The aim is to locate the strain along [11-20] under uniaxial stress for which the transverse strain of LuAl7Au3 (R-3c) comes to 0.13 % within 0.03 %, using r2SCAN in the unnamed plane-wave code. The choice is restricted to -1, -0.5, +0.5 and +1 %, since those are the only settings at which runs can be made.

A first calculation at −1 % comes out at 0.28 %.

The value so far is too high, and since a crystal that is stretched in one direction usually shrinks across it, the next setting to try is −0.5 %, which gives 0.14 %. The result is within the tolerance, which ends the search after two runs.